## On the dependence of the volume per atom of InBN2 (Cm) on strain along [010] under uniaxial stress

At which strain along [010] under uniaxial stress does the volume per atom of InBN2 (Cm) reach 11.27 Å³, within 0.01 Å³? Calculations with LDA in CP2K 2026.2 are used to answer this. Calculations are available at 0, +1, +2 and +3 % and at no other settings.

A first calculation is made at 0 % and returns 11.11 Å³. The value so far is too low. Since stretching a crystal usually gives it more volume, the next setting is +2 %, which gives 11.23 Å³. A linear estimate from the last two results puts the target near +2.7 %. The closest setting that can be used is +3 %, where the result is 11.29 Å³. For the target of 11.27 Å³, the search ends without a match. The adjacent settings +2 % and +3 % fall on either side of it, neither within the tolerance. Closest is +3 %, at 11.29 Å³, and a straight line between the two results meets the target near +2.7 %.